Tuning the uniaxial stress of Hf3NbFe8 (P3m1) by strain along [0001] under uniaxial stress

The question is which strain along [0001] under uniaxial stress brings the uniaxial stress of Hf3NbFe8 (P3m1) to -2.108 GPa, with a tolerance of 0.400 GPa. It is answered with PBE calculations in VASP. Results can be obtained for -1.6, -0.8, +0.8 and +1.6 %, and for no setting in between or beyond.

The search begins at +1.6 %, which gives 3.706 GPa. The value so far is too high. Since more stretching needs more tensile stress, the next setting is +0.8 %, which gives 1.889 GPa. A linear estimate based on the last two runs gives roughly -0.96 %. The next run uses -0.8 %, nearest to that, and yields -1.921 GPa. This run is within the tolerance. No further settings are tried.